The aim was to find the biaxial strain in the (001) plane for which AlGaIn2Sb4 (P-4m2) has a mean nearest-neighbour distance of 2.723 Å, to a tolerance of 0.002 Å. Calculations were carried out with PBEsol in VASP. Runs are available at -1.2, 0, +1.2 and +2.4 % and at no other settings.

The first calculation, at 0 %, gave 2.711 Å.

It is known that stretching a crystal usually moves its atoms apart. With the current value too low, the search moved to +1.2 %, where the result was 2.722 Å.

The result is within the tolerance, and no further runs were needed. In total the search took two runs.